## Adjustment of strain along [110] under uniaxial stress to reach a chosen band gap for Zr3HfO8 (P-4m2)

This section determines the strain along [110] under uniaxial stress at which the band gap of Zr3HfO8 (P-4m2) reaches 3.987 eV, within 0.010 eV. The answer is obtained from PBE calculations in Quantum ESPRESSO. The available runs are restricted to the settings 0, +0.8, +1.6 and +2.4 %.

At 0 %, the first run yields 4.128 eV.

Because the initial run was made at the extreme setting and its value was too high, the search could continue in one direction only. At +0.8 % the value is 4.062 eV.

A straight line through the last two runs reaches the target at about +1.71 %. The nearest available setting is +1.6 %, which gives 3.987 eV.

The result agrees with the target of 3.987 eV within the tolerance, so no further run is needed.